The band gap of crystals of space group I4/m and the search for a given value

Which of 13 crystals of space group I4/m has a band gap of 2.2 eV, within 0.1 eV? To find out, I calculated the band gap of the candidates one at a time with PBE in CP2K 2026.2.

Earlier calculations provide the formation energy for all of the candidates, which I list here.

```
candidate  formation energy (eV/atom)
Ca2TiSnO6                     -2.5824
NbNi4                         -0.1954
ZrHfPb2O6                     -2.5451
Sr2TiRuO6                     -2.4907
YIn4N5                        -0.0816
Sr2VBiO6                      -2.2510
Li4MoO4                       -1.8823
Sc4InN5                       -1.5137
Sr2NbBiO6                     -2.4232
Sr2RuMoO6                     -2.1719
Mg2ZrHfO6                     -2.8340
Sr2NbRuO6                     -2.4160
Sr2TaBiO6                     -2.5488
```

In earlier results for crystals of space group I4/m, the formation energies and band gaps mostly move in opposite directions, a higher formation energy going with a smaller band gap. I used this when choosing among the candidates.

The search began with Li4MoO4, which gave 0.0 eV. As the value was too low, I moved to Ca2TiSnO6, whose formation energy of -2.5824 eV/atom is lower. It gave 2.8 eV. The last two results, taken on a straight line, point to a formation energy of about -2.4324 eV/atom. With -2.4232 eV/atom, Sr2NbBiO6 comes nearest of the remaining candidates, and its result was 2.2 eV. This is the crystal sought. The search took three runs in total.